Which of 10 crystals of space group C2/m has a density of 3.0 g/cm³, within 0.2 g/cm³? We calculate the density one candidate at a time with rev-vdW-DF2 in VASP 6.6.1.

The table lists the mean atomic mass of each candidate, which is already known.

```
candidate   mean atomic mass (u)
MnH4Cl2O2                     18
CrCl3                         40
PbHClO                        65
HfTeSe                       128
MnCl2                         42
ReMoS4                        68
Hf2TiS6                       66
GeSnSb4Te8                   121
Mo2SeS3                       61
PtSnSe3S                      97
```

Earlier results for crystals of space group C2/m show that those with a higher mean atomic mass mostly have a higher density. We use this to guide the choice.

First comes PbHClO, with a result of 6.1 g/cm³.

Since the value is too high, we try MnH4Cl2O2, which has a lower mean atomic mass (18 u). It gives 2.4 g/cm³.

Since the value is too low, we try CrCl3, which has a higher mean atomic mass (40 u). It gives 3.0 g/cm³.

That makes this crystal the one we want, and we stop here.